For 12 sulfur-doped crystals, the change in volume per atom is not yet known. The crystal that reaches 2.7 %, within 0.3 %, is located by calculating the candidates successively with r2SCAN in the unnamed plane-wave code. Previous calculations have established the distance to the site's neighbours of all candidates. The values are collected in the table that follows.

| candidate | crystal structure | defect | mean distance to neighbours (Å) |
|---|---|---|---|
| Hf8CN4 | R-3m | S-doped, cell of 26 atoms | 2.41 |
| ScAlGa4N6 | Cm | S-doped, cell of 36 atoms | 2.33 |
| AlGa5As6 | R3 | S-doped, cell of 24 atoms | 2.47 |
| Pt3Te4 | R-3m | S-doped, cell of 28 atoms | 2.50 |
| MnB2 | P6/mmm | S-doped, cell of 24 atoms | 1.89 |
| Ca2InN | Cmcm | S-doped, cell of 32 atoms | 2.70 |
| YVO4 | I4_1/a | S-doped, cell of 24 atoms | 2.14 |
| CaMoO4 | I4_1/a | S-doped, cell of 24 atoms | 2.17 |
| Pd3P | Pnma | S-doped, cell of 32 atoms | 2.46 |
| Cu2GeO4 | I4_1/amd | S-doped, cell of 28 atoms | 2.18 |
| Sr2NbAlO6 | Fm-3m | S-doped, cell of 40 atoms | 2.24 |
| K3I2Cl | P-3m1 | S-doped, cell of 24 atoms | 3.36 |

Earlier results for sulfur-doped crystals show that those with a larger distance to the site's neighbours mostly have a smaller change in volume per atom. This guides the choice of candidates. The first candidate is S-doped Cu2GeO4, for which the change in volume per atom comes out as 6.2 %. This is too high, so a crystal with a larger distance to the site's neighbours is taken next: S-doped Pt3Te4, whose distance to the site's neighbours is 2.50 Å. It gives -1.2 %. The last two results, joined by a straight line, suggest a distance to the site's neighbours of about 2.33 Å. Among the candidates not yet calculated, S-doped ScAlGa4N6 (2.33 Å) is closest. It gives 3.8 %. Drawing a straight line through the last two points, one expects the target at a distance to the site's neighbours of roughly 2.37 Å. S-doped Hf8CN4, with 2.41 Å, lies nearest to this and yields 2.9 %. This crystal is the one sought, and the search concludes after four runs.